Using GPAW with PBE, we search for the biaxial strain in its plane at which the band gap of Tl2ICl (single layer) equals 2.53 eV within 0.04 eV. Calculations can only be run at the following settings: 0, +1.5, +3 and +6 %.

A first run at 0 % yields 2.20 eV. At the extreme setting the value is too low. With no setting further out to try, the search has to continue on the opposite side, and +1.5 % is the next candidate. Its result is 2.33 eV. A straight line through the last two runs reaches the target at about +3.8 %. The nearest available setting is +3 %, which gives 2.44 eV. Not far enough yet, so the next run goes further, to +6 %. The result is 2.63 eV. No available setting meets the target. The results for the neighbouring settings +3 % and +6 % bracket 2.53 eV, yet both lie outside the tolerance. The best we can do is +3 %, which gives 2.44 eV, and linear interpolation puts the target at roughly +4.4 %.